Which pressure brings the density of Pt (fcc) to 20.9 g/cm³ within 0.1 g/cm³? Runs with LAK in VASP 6.6.1 answer this. The search is limited to 0, 4, 8 and 16 GPa. Runs at other settings are not possible.

We start at 0 GPa. The result is 20.2 g/cm³. The current value is too low, and pressure raises the density. We therefore try 4 GPa and get 20.6 g/cm³. The linear estimate is about 7.0 GPa. We use 8 GPa, the nearest setting, and obtain 20.9 g/cm³. The target is met at 8 GPa, with 20.9 g/cm³, after three runs.